The aim is a film height of 6.206 Å for GaAsTeSe2 (single layer), within 0.020 Å. The biaxial strain in its plane required is searched for with PBEsol in GPAW. Calculations are available for 0, +1.5, +3 and +4.5 % only.

A first run at 0 % gives 6.410 Å. A value that is too high was obtained in the first run, which used the extreme setting. Only one side is therefore left, and +3 % is run next, giving 6.200 Å. The target of 6.206 Å is met within the tolerance, and the search is stopped. An interpolation between the runs gives about +2.91 % as the setting for exactly 6.206 Å.